For Au2Bi2PNCl2 (R3m), the aim is a lattice parameter c of 42.4083 Å within 0.0700 Å, reached by varying the pressure. The runs use rVV10 in the unnamed code. Calculations are available only at the settings 0, 1.5, 3 and 4.5 GPa.

Starting at 0 GPa, the calculation returns 43.0704 Å. The value obtained so far is too high. Since pressure usually shortens the lattice parameters, the next run uses 3 GPa, which gives 42.2042 Å. As 0 GPa and 3 GPa give results on either side of the target, the next setting is 1.5 GPa. It yields 42.5540 Å. No setting in the available range achieves the target of 42.4083 Å within the tolerance. The results for 1.5 GPa and 3 GPa, which are neighbours, lie on either side of it. The nearer of the two is 1.5 GPa, at 42.5540 Å, and a straight line through both results crosses the target at approximately 2.1 GPa.